The pressure is sought at which GaSb (zinc blende) has a minimum direct gap of 0.888 eV within 0.030 eV. Each run is a PBE+D3(BJ) calculation in VASP. Settings other than 2, 4, 6 and 8 GPa are not available.

The search begins at 6 GPa, giving 0.691 eV.

Too low, with no direction known from one run. A second run at 4 GPa gives 0.486 eV.

The last two runs, joined by a straight line, reach the target at about 7.9 GPa. The run at 8 GPa, the nearest setting, yields 0.878 eV.

The target 0.888 eV is met within the tolerance, which ends the search after three runs.